Locating a crystal with a specified maximum zone-centre phonon frequency without LO shift among crystals that contain germanium

Calculations with r2SCAN in the unnamed code were made, one candidate at a time, to find which of 10 crystals that contain germanium reached a maximum zone-centre phonon frequency without LO shift of 380.78 cm⁻¹, within 30.00 cm⁻¹.

Each candidate's mean atomic mass was available in advance and is shown in the table below.

```
candidate    structure  mean atomic mass (u)
MnRh2Ge        Heusler                    83
SiGeSn2         P2_1/m                    85
CuGeAsSe           R3m                    73
CaCuGeSe3          P-6                    69
GeSb2Se4         I-4m2                    90
Si3GeO8           C2/m                    24
Al2GeSe          I-42d                    51
Si4GeC5            I-4                    25
Cs4HfGeCl12       R-3m                    67
NaZnGe          P4/nmm                    54
```

Among crystals that contain germanium, earlier results had shown that a higher mean atomic mass was mostly accompanied by a lower maximum zone-centre phonon frequency without LO shift. I used this to choose the next candidate.

The first candidate was Si4GeC5, whose maximum zone-centre phonon frequency without LO shift came out as 857.88 cm⁻¹. Since the result was too high, the next candidate was chosen with a higher mean atomic mass. This was CaCuGeSe3 (69 u), which gave 269.55 cm⁻¹. Based on a linear estimate from the last two results, the target corresponded to a mean atomic mass of about 61 u. Next came Cs4HfGeCl12, the nearest remaining candidate (67 u), which gave 324.99 cm⁻¹. The value fell short of the target, and NaZnGe, whose mean atomic mass of 54 u was lower, was calculated next. It gave 195.25 cm⁻¹. With NaZnGe, the value moved further from the target, against expectation. This indicated that other factors besides the mean atomic mass played a part, and the search continued. As the result lay below the target, Al2GeSe was taken next for its lower mean atomic mass of 51 u, and it gave 395.17 cm⁻¹. This was the crystal that had been sought, and the search ended there.